### How the strain along [110] under uniaxial stress can be chosen to give LaIn3 (Cu3Au type) a required Drude plasma energy

This section shows how the strain along [110] under uniaxial stress needed for a Drude plasma energy of 5.75 eV in LaIn3 (Cu3Au type) can be found by calculation. We accept a deviation of 0.01 eV and use PBEsol in the unnamed plane-wave code. In the present case, a calculation can be run at 0, +1.5, +3 and +4.5 % only.

A first calculation is made at +4.5 %. The result is 5.59 eV. With the first run at an end of the range and its result too low, the remaining candidates lie on one side. +3 % is run next and gives 5.66 eV.

Assuming a straight line through the two most recent points, we expect the target at about +1.1 %. The run at +1.5 %, the nearest available setting, gives 5.75 eV. The result meets the target of 5.75 eV within the tolerance, and no further runs are needed.